### The hunt through crystals that contain cobalt for a given degree of spin polarisation near the Fermi level

The goal is a crystal with a degree of spin polarisation near the Fermi level of 17 %, within 2 %, from a pool of 9 crystals that contain cobalt. Calculations with PBE+rVV10L, run in VASP 6.6.1, check the candidates one by one. These calculations start from structures that had already been relaxed with PBE. For each candidate, the table below gives its mean atomic mass, which is known beforehand.

```
candidate            mean atomic mass (u)
FeCoPt (Imm2)                         103
FeCo (Cmmm)                            57
CoCu (R-3m)                            61
ScCo2 (cubic Laves)                    54
Fe3CoB2 (Fmm2)                         41
FeCo (R-3m)                            57
FeCo (CsCl type)                       57
Mn6CoIrN2 (Fm-3m)                      61
FeCoO3 (R-3)                           33
```

Earlier results for crystals that contain cobalt show that those with a higher mean atomic mass mostly have a higher degree of spin polarisation near the Fermi level. This guides the choice of the next candidate.

1. For FeCo (CsCl type), the first candidate, the result is 57 %.
2. Since the result is too high, the search turns to FeCoO3, whose mean atomic mass is lower at 33 u. Its result is 5 %.
3. The last two results, taken along a straight line, suggest a mean atomic mass of about 39 u. Among the remaining candidates, Fe3CoB2 with 41 u lies closest. Its result is 17 %.

This crystal meets the target, and the search stops here.